# Locating a given band gap among crystals that contain aluminium

The aim was to find which of 13 crystals that contain aluminium had a band gap of 1.01 eV, within 0.09 eV. The band gap was calculated with PW91 in SIESTA for one candidate at a time. The following table records the mean nearest-neighbour distance of the candidates, taken from calculations made earlier.

| candidate | structure | mean nearest-neighbour distance (Å) |
|---|---|---|
| GaAlP2 | P3m1 | 2.39 |
| Nb3AlPtMo3 | R3 | 2.60 |
| Al4Ga3As2N5 | R3m | 2.08 |
| YScAl2N4 | Pm | 1.97 |
| BaAl2PbO6 | P4/mmm | 2.08 |
| GaAlAs2 | P3m1 | 2.49 |
| AlN | wurtzite | 1.91 |
| AlCu | R-3m | 2.61 |
| Al2In2AsP3 | Cm | 2.47 |
| Al3Sb2P | I-4m2 | 2.58 |
| Al3Cu2Ru5 | P2/m | 2.57 |
| Al2InP3 | P3m1 | 2.42 |
| TiTaAl4 | Amm2 | 2.74 |

Earlier work on crystals that contain aluminium had shown a general tendency for a larger mean nearest-neighbour distance to accompany a smaller band gap, and the search followed this tendency. The first candidate was Al2InP3, whose band gap came out as 1.35 eV. To lower the result, a candidate with a larger mean nearest-neighbour distance was selected, namely GaAlAs2 (2.49 Å). It gave 0.69 eV. A linear estimate based on the last two results gave a mean nearest-neighbour distance of about 2.46 Å. The candidate Al2In2AsP3, with 2.47 Å, was closest and resulted in 1.02 eV. The crystal was therefore the one sought, and the search concluded.